## Si2GeSn3N8 (Pm): the share of Sn replaced by Hf for a given band gap

Wanted is the share of Sn replaced by Hf at which the band gap of Si2GeSn3N8 (Pm) comes to 3.980 eV, give or take 0.040 eV. The answer comes from calculations with PBE0@PBE in GPAW 26.7.0. The structures were relaxed with PBEsol before these calculations. Runs are possible only at 0, 33.3, 66.7 and 100 %.

The first run is at 66.7 % and gives 3.457 eV. The result is too low, and one run cannot show the direction. So the next run is at 33.3 %, which gives 3.391 eV. The step went the wrong way. Next is 100 %, on the opposite side. It gives 4.004 eV. The result is close enough to the target. No further runs are needed.